### Selecting from crystals that contain germanium by effective hole mass

The target is an effective hole mass of 0.7 mₑ, with a tolerance of 0.1 mₑ. We compute candidates from 11 crystals that contain germanium one after the other, using MS2 in VASP. For each candidate, the band gap is known from earlier calculations. The table lists these values.

| candidate | band gap (eV) |
|---|---|
| GeS2 (I-42d) | 3.217 |
| Mg2GeO4 (spinel) | 3.449 |
| Ge3SnO8 (Immm) | 1.438 |
| ZrSi2GeO8 (C2/m) | 3.417 |
| GeSnO4 (Cmmm) | 1.299 |
| SiGe2SnO8 (C2/m) | 2.188 |
| HfGeO4 (I-4m2) | 3.249 |
| Si3GeSn2 (Imm2) | 0.634 |
| CsGeCl3 (cubic perovskite) | 1.005 |
| TiGeO3 (Amm2) | 1.925 |
| TiGe3O8 (Immm) | 2.094 |

The choice follows a trend seen in earlier results for crystals that contain germanium. Those with a larger band gap mostly also have a larger effective hole mass.

We begin with HfGeO4 and find 3.5 mₑ.

To lower the result, we pick Si3GeSn2, whose band gap is smaller at 0.634 eV. The calculation gives 0.2 mₑ.

A linear estimate from the last two results places the target near a band gap of 1.030 eV. We take CsGeCl3, the closest remaining candidate at 1.005 eV, and obtain 0.1 mₑ.

Against the rule of thumb, CsGeCl3 takes us further from the target, so the band gap alone does not decide. The search goes on. To raise the result, we pick TiGeO3, whose band gap is larger at 1.925 eV. The calculation gives 0.7 mₑ.

This crystal matches the target of 0.7 mₑ, and the search stops after four runs.